This search asks which of 8 crystals of space group Pnnm reaches a minimum direct gap of 1.4 eV, within 0.1 eV. The minimum direct gap is computed for a single candidate at each step, with r2SCAN+rVV10 in VASP.

Earlier work has given us the volume per atom for all candidates, shown in the following table.

<table>
<tr><th>candidate</th><th>volume per atom (Å³)</th></tr>
<tr><td>FeTe2</td><td>20.9</td></tr>
<tr><td>RuSb2</td><td>21.3</td></tr>
<tr><td>Mg2C3</td><td>12.4</td></tr>
<tr><td>RuAs2</td><td>16.8</td></tr>
<tr><td>FeSe2</td><td>16.3</td></tr>
<tr><td>RuSe2</td><td>18.3</td></tr>
<tr><td>RuP2</td><td>14.5</td></tr>
<tr><td>FeS2</td><td>13.4</td></tr>
</table>

Earlier results give us a hint for crystals of space group Pnnm. Those whose volume per atom is larger mostly have a minimum direct gap that is smaller, so we pick candidates with that in mind.

For Mg2C3, the first candidate, we obtain 3.0 eV.

That is too high, so the next candidate should have a larger volume per atom: FeTe2, with 20.9 Å³. It gives 0.9 eV.

From a straight line through the last two points, the target should sit at a volume per atom of about 18.9 Å³. RuSe2, at 18.3 Å³, is the closest one left and gives 1.4 eV.

That lies close enough to 1.4 eV, so this is the crystal the search was meant to find.